Which pressure gives the target lattice parameter c for Zr (hcp)

The target was a lattice parameter c of 5.0832 Å for Zr (hcp), with a tolerance of 0.0030 Å, and the setting to find was the pressure. All runs used PBEsol in Quantum ESPRESSO. I was limited to runs at 0, 1.5, 3 and 4.5 GPa, so no intermediate settings were tried.

The starting point was 0 GPa, and the run there gave 5.1170 Å.

The result so far was too high, and pressure usually shortens the lattice parameters. That pointed to 1.5 GPa as the next setting, which gave 5.0986 Å.

A straight line through the last two runs reached the target at about 2.8 GPa. The nearest available setting was 3 GPa, which gave 5.0818 Å.

With that run inside the tolerance, the search was complete after three runs.

Here are all the runs described above, in the order I ran them:

```
pressure (GPa)   c (Å)
0               5.1170
1.5             5.0986
3               5.0818
```